Here the task was to find, among 10 crystals that contain lithium, a crystal with a Young's modulus of 92.39 GPa (tolerance 7.00 GPa). We worked through them one by one with SevenNet-0+D3(BJ) calculations in SevenNet 0.13.0.

Earlier calculations had already given us the formation energy of all the candidates. They are listed here.

| candidate | structure | formation energy (eV/atom) |
|---|---|---|
| NaLiTa2O6 | Pmm2 | -2.70 |
| NaLi3Ta2Nb2O12 | Cm | -2.46 |
| Li2SiGeO5 | Cc | -2.32 |
| KNa4LiSb2 | R-3m | -0.43 |
| Li3PSeS3 | Cm | -0.96 |
| Li2AlGaO4 | C222_1 | -2.46 |
| LiInBr4 | Cmmm | -1.28 |
| SrLi3InTe4 | P-43m | -0.71 |
| LiTa2CuO6 | R-3 | -2.41 |
| LiBiO3 | R-3 | -1.31 |

Earlier results for crystals that contain lithium showed that those with a higher formation energy mostly had a lower Young's modulus. We used that to guide the choice. Our first calculation was for NaLiTa2O6 and gave a Young's modulus of 194.88 GPa. To bring the value down, the next pick had a higher formation energy. It was LiBiO3, whose formation energy was -1.31 eV/atom, and the result was 65.15 GPa. It was too low, so we went for a crystal with a lower formation energy. That was Li2SiGeO5, at -2.32 eV/atom, and it came out at 95.71 GPa. So this was the crystal we had been looking for.